Reaching a target minimum direct gap in MoSeS (P-3m1) by varying the number of layers

We want the number of layers at which MoSeS (P-3m1) has a minimum direct gap of 2.201 eV. A deviation of up to 0.003 eV is acceptable. The calculations use PBE0@PBE in GPAW 26.7.0. Structure relaxation was done separately, with r2SCAN+D3(BJ). Runs are available only at 1, 2, 3 and 5 layers.

The first run, at 2 layers, gives 2.232 eV.

This value is too high. One run does not show which way to go. So a second run is made at 5 layers, and it gives 2.200 eV.

This meets the target within the tolerance. The search took two runs.